# Locating a required band gap among crystals of space group P31m that contain sulfur

Which of these 8 crystals of space group P31m that contain sulfur reaches a band gap of 0.58 eV, within 0.07 eV? Candidates are calculated singly with HSE06 in VASP. The geometries come from an earlier relaxation with another method, PBEsol.

Known beforehand is the mean atomic mass of every candidate:

| candidate | mean atomic mass (u) |
|---|---|
| Hg6TeS5 | 124.3 |
| Tl4Au6S5 | 144.0 |
| Zn3SiGe2C3S3 | 41.8 |
| Zn3Si2GeC3S3 | 38.1 |
| Cd6TeS5 | 80.2 |
| Zn6TeS5 | 56.7 |
| Cd3Hg3TeSe2S3 | 110.1 |
| Hg3Pb3TeSe2S3 | 133.8 |

Guide: in earlier results for crystals of space group P31m that contain sulfur, the band gap is mostly smaller where the mean atomic mass is higher.

We start with Zn3SiGe2C3S3: 2.44 eV. To bring the value down, we choose a higher mean atomic mass. Hg6TeS5 has 124.3 u and gives 0.31 eV. By a straight line through the last two points, the target needs a mean atomic mass near 113.8 u. Cd3Hg3TeSe2S3, with 110.1 u, is closest among the rest and yields 0.60 eV. Its value matches 0.58 eV within the tolerance, so this is the crystal looked for.